We search 12 films with (11-20) faces for a surface energy of 3.3 J/m² within 0.1 J/m², computing one candidate at a time with PBE in VASP. We start from known values. The next table gives the mean nearest-neighbour distance of each candidate from earlier work.

```
candidate           crystal structure    film  mean nearest-neighbour distance (Å)
MgCd2SeS2(11-20)                 P3m1   6.3 Å                                 2.48
Sr2Ag2PbAs(11-20)               P-6m2   9.4 Å                                 2.87
AgInTe2(11-20)                    R3m   7.0 Å                                 2.76
CaGa2As2(11-20)                  R-3m   4.0 Å                                 2.54
Li2NbBiO6(11-20)                  R-3   5.3 Å                                 1.95
AlAg(11-20)                   WC type   5.9 Å                                 2.67
InCuO2(11-20)                    R-3m   5.0 Å                                 1.91
Al5AsP4(11-20)                    R3m   3.9 Å                                 2.32
VB2(11-20)                     P6/mmm   4.5 Å                                 1.90
Be(11-20)                         hcp  13.6 Å                                 2.18
Al3In2Sb4As(11-20)                R3m   4.4 Å                                 2.63
Al4Bi2SbP(11-20)                 P3m1   4.3 Å                                 2.56
```

The choice follows a trend from earlier results for films with (11-20) faces. Where the mean nearest-neighbour distance is larger, the surface energy is mostly lower.

1. For Li2NbBiO6(11-20), the first candidate, you obtain 0.7 J/m².
2. The result lies below the target. You move to a smaller mean nearest-neighbour distance and pick VB2(11-20) (1.90 Å), which yields 3.3 J/m².

That matches the target of 3.3 J/m², and the search ends after two runs.